The goal is an electron affinity of 3.7 eV, within 0.1 eV, among 11 films that contain sulfur. The candidates are calculated one by one with PBEsol in VASP.

Below is the band gap of every candidate as obtained in earlier calculations.

| candidate | crystal structure | film | band gap (eV) |
|---|---|---|---|
| GaInS3(11-20) | R3c | 12.7 Å | 1.41 |
| AlAgS2(11-20) | P3m1 | 5.2 Å | 0.87 |
| CsLuS2(11-20) | P6_3/mmc | 7.9 Å | 2.51 |
| Zn4CdSe4S(100) | Imm2 | 4.0 Å | 2.35 |
| Mg4TeSeS2(11-20) | P3m1 | 10.5 Å | 2.26 |
| Ge3Te2S(010) | Cm | 6.1 Å | 0.45 |
| NaBiS2(11-20) | R-3m | 6.1 Å | 0.51 |
| Zn3SeS2(10-10) | – | 10 Å, Se at the surface | 1.81 |
| Zr2SO3(100) | – | 10 Å, S at the surface | 1.32 |
| Pb5TeS4(110) | I4/m | 20.1 Å | 0.56 |
| RhSbS(001) | P2_13 | 12.0 Å | 0.25 |

Earlier results for films that contain sulfur show that those with a larger band gap mostly have a smaller electron affinity, and this guides which candidate to try next. The first candidate is GaInS3(11-20), and its electron affinity comes out as 5.2 eV. That is too high, so a crystal with a larger band gap is next: CsLuS2(11-20), whose band gap is 2.51 eV. It gives 1.7 eV. The linear estimate from the last two results is a band gap of about 1.88 eV, so we take Zn3SeS2(10-10), whose band gap of 1.81 eV is nearest among those left. It gives 3.7 eV. The calculation for Zn3SeS2(10-10) gives 3.7 eV, which meets the target of 3.7 eV. In total, three runs were needed.